The goal is a lattice parameter a of 3.0157 Å, within 0.0030 Å, for ZrAlN2 (P-3m1). The setting to adjust is the share of N replaced by C, and each run uses PBE in VASP 6.6.1. Runs can only be set up at the following settings: 0, 5.56, 12.5 and 25 %.

A first calculation at 5.56 % yields 3.0324 Å. Next, to find out which way to move from a value that is too high, we run at 25 %: 3.0824 Å. The direction has to be reversed, so the next run is at 0 %, which yields 3.0176 Å. With this, the result is within the tolerance and we stop after three runs.